The question here is which biaxial strain in the (001) plane brings the minimum direct gap of Nb2O5 (C2/m) to 3.609 eV within 0.007 eV. It is answered with HSE06 calculations in the unnamed plane-wave code. At settings other than -3.6, -2.4, -1.2 and 0 %, no runs could be done.

Starting at -3.6 % gives a value of 3.756 eV. With the first run at the limit of the range and its value too high, only the settings on the far side were left to try. -2.4 % came next and gave 3.732 eV. This moved toward the target without reaching it, so we go further to 0 %, which gives 3.613 eV. The difference from the target is within the tolerance, and the search was complete after three runs.